Calculations with PBE in Quantum ESPRESSO 7.5 are used to search 12 films that contain cobalt. The target is a density of states near the Fermi level of 0.827 states/eV per atom, with a tolerance of 0.020 states/eV per atom. One candidate is calculated at a time.

We begin with known results. Earlier calculations provide the mean nearest-neighbour distance of each candidate, as listed below.

| candidate | crystal structure | film | mean nearest-neighbour distance (Å) |
|---|---|---|---|
| CoCuSiGe(010) | Pmn2_1 | 11.3 Å | 2.3394 |
| SrCo2As2(101) | I4/mmm | 11.3 Å | 2.4552 |
| CoAuSi2(100) | Pmn2_1 | 7.0 Å | 2.2925 |
| Co2Pd(11-20) | CdI2 type | 3.9 Å | 2.4061 |
| Fe2Co(001) | Fmmm | 18.1 Å | 2.4402 |
| GaCo(110) | CsCl type | 8.2 Å | 2.4567 |
| TiCo(110) | CsCl type | 10.5 Å | 2.5042 |
| FeCoNi(001) | – | 12 Å, Fe at the surface | 2.4416 |
| CoSi2(111) | fluorite | 15.5 Å | 2.3079 |
| Fe3Co2Pd(100) | Cmmm | 8.0 Å | 2.4722 |
| CoNiIrSi6(100) | I4mm | 7.7 Å | 2.3282 |
| MnCoAs2(100) | Pmn2_1 | 3.4 Å | 2.3649 |

Earlier results for films that contain cobalt show a pattern. Those with a larger mean nearest-neighbour distance mostly have a higher density of states near the Fermi level. This guides the choice of candidates.

First, SrCo2As2(101) is calculated. Its density of states near the Fermi level is 0.740 states/eV per atom. Too low. We move to a larger mean nearest-neighbour distance and select Fe3Co2Pd(100), with 2.4722 Å. There the value is 0.904 states/eV per atom. The last two results define a straight line. It reaches the target at a mean nearest-neighbour distance of about 2.4642 Å. Among those left, GaCo(110) is closest, at 2.4567 Å, and gives 0.814 states/eV per atom. This is the crystal we were looking for.